At which strain along [010] under uniaxial stress does the mean nearest-neighbour distance of Co4NiSi10 (C2/m) reach 2.2850 Å, to within 0.0005 Å? Calculations with r2SCAN in the unnamed code can answer that. Not every setting is open to calculation. Runs can be carried out at -3.6, -2.4, -1.2 and 0 % only.

The search opens at 0 %, with a result of 2.2926 Å. It is well established that stretching a crystal usually moves its atoms apart. Given that the current value is too high, -1.2 % is the natural next choice, and it yields 2.2891 Å. The last two points, joined by a straight line, suggest about -2.6 %. Taking the nearest setting, -2.4 %, the result is 2.2851 Å. That is within the tolerance, so the search ends after three runs.